Using PBEsol in VASP 6.6.1, we look through 10 crystals of space group I4mm that contain sulfur one by one for an effective hole mass of 0.592 mₑ, within 0.020 mₑ.

The minimum direct gap of each candidate is already known from earlier calculations and is listed below.

```
candidate    minimum direct gap (eV)
ScBiSO2                        2.301
Ba2Ca2BiAsS                    0.388
Pb5TeSe2S2                     0.340
MgSnPbS3                       0.482
Pb5Te2SeS2                     0.460
Mg4PbSe2S3                     1.125
Ba4BiPS                        0.579
MgSnPb3S5                      0.382
LaLuMgS4                       1.980
Mg5TeSe2S2                     1.772
```

For crystals of space group I4mm that contain sulfur, previous results suggest that the effective hole mass is usually larger when the minimum direct gap is larger. This steers the search.

1. We start with MgSnPb3S5, which gives 0.198 mₑ.
2. Too low, then, so we look for a larger minimum direct gap and pick Mg4PbSe2S3 (1.125 eV). The result is 0.864 mₑ.
3. Too high, then, so we look for a smaller minimum direct gap and pick Pb5Te2SeS2 (0.460 eV). The result is 0.258 mₑ.
4. This is below the target, so we move to a crystal with a larger minimum direct gap, namely Ba4BiPS (0.579 eV), which gives 0.585 mₑ.

This is the crystal in question, found after four runs.